Problem: for Ta3VMo2C6 (Pm), which biaxial strain in the (100) plane brings the density to 11.313 g/cm³ within 0.020 g/cm³? Each trial is a SevenNet-0 calculation in SevenNet 0.13.0. Runs are possible only at -4.5, -3, -1.5 and 0 %.

At 0 %, the first run gives 11.097 g/cm³. So far the result is too low, and stretching a crystal usually lowers its density. This points to -1.5 %, which gives 11.202 g/cm³.

The last two runs, joined by a straight line, meet the target at about -3.1 %. At -3 %, the nearest setting, the result is 11.317 g/cm³. This lies within the tolerance, so the search ends after three runs.